Finding the pressure that sets the mean nearest-neighbour distance of AlBP2 (P-3m1)

The question is at which pressure the mean nearest-neighbour distance of AlBP2 (P-3m1) reaches 2.087 Å, within 0.002 Å. Calculations with PBE+D3(BJ) in GPAW 26.7.0 answer it. Runs are available only at 2, 4, 6 and 8 GPa.

Starting at 6 GPa, the calculation gives 2.075 Å. The last result was too low. The next setting was chosen on the side indicated by a known effect. That effect is that pressure usually brings the atoms closer together. With 2 GPa, the value is 2.099 Å.

The last two runs, joined by a straight line, point to about 4.0 GPa. The next run is at 4 GPa, the nearest setting. It gives 2.086 Å. The search finished after three runs. The last result is within the tolerance.

Each run described above appears in the table below. The order is the order of computation.

| pressure (GPa) | mean nearest-neighbour distance (Å) |
|---|---|
| 6 | 2.075 |
| 2 | 2.099 |
| 4 | 2.086 |